**Matching a required formation energy within crystals of space group P2_1/c**

Of 9 crystals of space group P2_1/c, which reaches a formation energy of -3.138 eV/atom, within 0.100 eV/atom? Calculations with MACE-MPA-0 in MACE 0.3.16 answer this, one candidate at a time. Earlier calculations give the mean nearest-neighbour distance for each candidate, as follows.

| candidate | mean nearest-neighbour distance (Å) |
|---|---|
| LuPO4 | 1.67 |
| La2ScAlO6 | 2.05 |
| CaLa2TiO6 | 2.10 |
| FeAsSe | 2.33 |
| La2ScInO6 | 2.18 |
| PdPtSe4 | 2.55 |
| La2ScGaO6 | 2.11 |
| RhBi2 | 2.74 |
| Y2Si2O7 | 1.76 |

Earlier results for crystals of space group P2_1/c show that a larger mean nearest-neighbour distance mostly goes with a higher formation energy. This guides the choice of candidates.

FeAsSe is calculated first and gives -0.320 eV/atom. The value lies above the target, so LuPO4 is chosen for its smaller mean nearest-neighbour distance, 1.67 Å. It yields -3.155 eV/atom. That is close enough to the target, and this crystal is the one looked for.